## Finding the share of In replaced by Al that gives ScInN2 (Pmm2) a target formation energy

We looked for the share of In replaced by Al that brings the formation energy of ScInN2 (Pmm2) to -0.810 eV/atom (tolerance 0.030 eV/atom), calculating with SevenNet-l3i5 in SevenNet 0.13.0. Calculations can only be run at the following settings: 0, 33.3, 66.7 and 100 %.

Starting at 100 %, we obtain -1.488 eV/atom. The opening run used the end setting and fell short. Only one side of the range is left to try, so the next run uses 33.3 %, giving -0.988 eV/atom.

The last two points, joined by a straight line, meet the target at about 10 %. We used 0 %, the nearest setting, which gives -0.808 eV/atom. That falls within the tolerance, which ends the search after three runs.